The aim was a density of 4.666 g/cm³ for ZnSiSbAs (R3m), within 0.007 g/cm³, by adjusting the biaxial strain in the (0001) plane. All runs were PBE calculations in GPAW. The set-up only allows runs at -1, -0.5, 0, +0.5 and +1 %, so I can't check any intermediate values.

A first calculation at -1 % came out at 4.763 g/cm³. Because stretching a crystal usually lowers its density, a value that is too high tells you which side of the range to search. I therefore went to 0 % and got 4.697 g/cm³. Drawing a straight line through the last two results gives about +0.47 % for the target. The closest setting I could use was +0.5 %, and there the result was 4.664 g/cm³. That falls within the tolerance, so no further runs were needed.